### Locating the biaxial strain in the (0001) plane at which IrRu (WC type) reaches a set volume per atom

The question for IrRu (WC type) is which biaxial strain in the (0001) plane gives a volume per atom of 13.99 Å³ within 0.01 Å³. Runs with CHGNet 0.3.0 in the chgnet package settle it. Runs are possible only at -3.6, -2.4, -1.2 and 0 %, so the answer is limited to these settings.

We start at 0 % and obtain 14.20 Å³.
Setting -2.4 % is tried next and gives 13.99 Å³. The choice follows from the last result being too high, since stretching a crystal usually gives it more volume.
With this, the target is met and the search is complete.